Wanted is the pressure at which the density of FeNi5 (P-3m1) comes to 9.36 g/cm³, give or take 0.03 g/cm³. The answer comes from calculations with PET-OMat-S in UPET 0.3.1. The available settings are limited to 0, 2, 4, 6 and 8 GPa.

A first calculation at 0 GPa yields 8.86 g/cm³. So far the value is too low. It is known that pressure raises the density. This points to 4 GPa as the next setting. The result is 9.27 g/cm³.

The step helped but did not reach the target. A further step to 6 GPa gives 9.34 g/cm³. The result is close enough to the target. No further runs are needed.